Question: which of 12 crystals of space group Cm has a maximum zone-centre phonon frequency without LO shift of 239.45 cm⁻¹, within 20.00 cm⁻¹? The maximum zone-centre phonon frequency without LO shift is calculated for one candidate at a time with PBEsol in the unnamed code. Below are the candidates with their mean nearest-neighbour distance, obtained in earlier calculations.

```
candidate     mean nearest-neighbour distance (Å)
ZnCu2SiSeS3                                 2.223
Zn3HgTeS3                                   2.405
Bi2Sb2Te5S                                  2.931
Al5Ga3Sb4As4                                2.521
AlIn2BiAs2                                  2.576
ScZnCuSe3                                   2.425
AlIn4Sb2P3                                  2.537
In3Ag5Se4                                   2.624
AlIn3N4                                     2.021
Zn2CdTe2Se                                  2.544
Ga2In2AsP3                                  2.417
Sc2SiGeO7                                   1.752
```

Guided by earlier results for crystals of space group Cm, where a larger mean nearest-neighbour distance mostly came with a lower maximum zone-centre phonon frequency without LO shift, the search picks candidates accordingly. A first calculation for Zn3HgTeS3 returns 297.42 cm⁻¹. With the result too high, the search moves to Al5Ga3Sb4As4, whose mean nearest-neighbour distance is 2.521 Å, a larger value. It yields 375.28 cm⁻¹. Contrary to the trend, Al5Ga3Sb4As4 moves the result away from the target. The search proceeds with mean nearest-neighbour distance as a rough guide only. With the result too high, the search moves to In3Ag5Se4, whose mean nearest-neighbour distance is 2.624 Å, a larger value. It yields 234.99 cm⁻¹. Target of 239.45 cm⁻¹ met. This crystal is the one the search was after.